**Lattice parameter c of SiPbP2 (R3m) as a function of pressure**

Using UPET with PET-OMAD-S+D3(BJ), runs for SiPbP2 (R3m) at different values of pressure are made until the lattice parameter c comes within 0.040 Å of 24.139 Å. We can run at 0, 1, 2 and 4 GPa, with nothing in between.

First run at 0 GPa: 24.594 Å. Because pressure usually shortens the lattice parameters, a value that is too high means stepping toward 1 GPa. Result: 24.320 Å. Drawing a straight line through the two latest results puts the target at about 1.7 GPa, so 2 GPa is used as the nearest available setting. Result: 24.117 Å. This meets the tolerance. Search finished.